# Setting the strain normal to the plane of Ni2Pt2Si3Ge (Pm) by variation of biaxial strain in the (010) plane

The question is at which biaxial strain in the (010) plane the strain normal to the plane of Ni2Pt2Si3Ge (Pm) reaches -2.146 %, within 0.300 %. Calculations with PET-OMat-S in UPET are used to answer it. No settings other than -2, -1, +1 and +2 % could be computed in this series.

Starting at -2 %, the calculation yielded 2.630 %. Since the value so far is too high and a crystal that is stretched in a plane usually gets thinner across it, the search continued with +1 %. This run gave -1.283 %.

A straight line through the last two runs reaches the target at about +1.7 %. The nearest available setting, +2 %, gave -2.726 %. No available setting gives a result within the tolerance. The two settings on either side of the target of -2.146 % are +1 % and +2 %, and the closer of them is +2 %, which gave -2.726 %. Linear interpolation between their results indicates a setting of about +1.6 %.